At which strain along [001] under uniaxial stress does PtSn4 (Ccce) reach a mean nearest-neighbour distance of 2.7786 Å, within 0.0020 Å? I worked this out with PBEsol calculations in the unnamed plane-wave code. The setup allows runs at -3, -1.5, 0, +1.5 and +3 %, but not at any other setting.

Starting at +3 %, the calculation gave 2.8012 Å.
With the current value too high, and given that stretching a crystal usually moves its atoms apart, the sensible next step was 0 %. It produced 2.7871 Å.
A straight line through the last two runs reaches the target at about -1.8 %. The nearest setting available is -1.5 %, which gave 2.7777 Å.
That was close enough, so the search ended after three runs.